## Target volume per atom of AuPd (R-3m): search over biaxial strain in the (0001) plane

The volume per atom of AuPd (R-3m) is to reach 15.840 Å³, within 0.020 Å³, by choice of the biaxial strain in the (0001) plane. Runs use PBEsol in VASP. The settings open to calculation are 0, +0.75, +1.5 and +2.25 %, and no others.

At 0 % the result is 15.727 Å³. So far the result is too low, and because stretching a crystal usually gives it more volume, the search moves to +1.5 %: 15.963 Å³.

A straight line through the last two runs reaches the target at about +0.72 %. The nearest available setting, +0.75 %, gives 15.845 Å³. This meets the target within the tolerance. The search ends after three runs.